The aim is to find, among 13 crystals that contain aluminium, a crystal whose minimum direct gap is 3.6 eV within 0.1 eV. Each candidate is calculated in turn with PW91 in SIESTA 5.4.2. The geometries used here come from an earlier relaxation with PBEsol.

Below, each candidate is listed with its known mean atomic mass.

| candidate | structure | mean atomic mass (u) |
|---|---|---|
| Al3GaIn2P6 | Cm | 47 |
| Sc2AlInN4 | R3m | 36 |
| ScAlInN3 | I4mm | 38 |
| YScAlN3 | I4mm | 34 |
| Al2GaInN4 | I-4 | 37 |
| AlIn2P3 | I-4m2 | 58 |
| Al5GaAs6 | P3m1 | 55 |
| AlGa2P2N | Imm2 | 40 |
| Sc2Al3Ga2N7 | Cm | 29 |
| AlBO3 | R-3c | 17 |
| AlGaS3 | C2/m | 39 |
| Al2GaInS6 | R3 | 43 |
| GaAlN2 | P2/m | 31 |

For crystals that contain aluminium, earlier results link the mean atomic mass to the minimum direct gap. Those with a higher mean atomic mass mostly have a smaller minimum direct gap. The search makes use of this trend. For AlBO3, the first candidate, the minimum direct gap is 6.0 eV. The value lies above the target. The next choice is YScAlN3, with a higher mean atomic mass of 34 u. It gives 0.5 eV. The result is below the target. A lower mean atomic mass is chosen next: Sc2Al3Ga2N7, with 29 u, which gives 2.5 eV. By the search rule and the results so far, the wanted crystal should have a mean atomic mass from 17 u to 29 u. Among the untried candidates, none has a mean atomic mass in this range. The search therefore ends here. The closest result is 2.5 eV, obtained for Sc2Al3Ga2N7.